Progress report: strain along [100] under uniaxial stress and the mean nearest-neighbour distance of Sc2InN3 (Immm)

I am looking for the strain along [100] under uniaxial stress at which the mean nearest-neighbour distance of Sc2InN3 (Immm) comes to 2.2369 Å (within 0.0010 Å), using PBE in the unnamed code. I can only run calculations at the following settings: -3.6, -2.4, -1.2 and 0 %.

At 0 % I get 2.2443 Å. The value so far was too high. Since stretching a crystal usually moves its atoms apart, I moved to -1.2 %, on the side this points to, and obtained 2.2371 Å. This result lies within the tolerance, and I ended the search at this point.